The question here is at which share of Al replaced by Ga the band gap of BaAl2O4 (P6_322) reaches 3.575 eV, within 0.040 eV. We answer it with PBEsol calculations in the unnamed code. The calculations are restricted to the following settings: 0, 25, 50, 75 and 100 %.

The initial setting is 0 %, and it gives 3.954 eV. The starting setting was at one end of the range, and the value it produced is too high. This leaves only settings on one side to try. We therefore continue with 50 %, which yields 3.563 eV.

The search is therefore complete after two runs. If the runs are interpolated, 3.575 eV itself corresponds to roughly 48.5 %.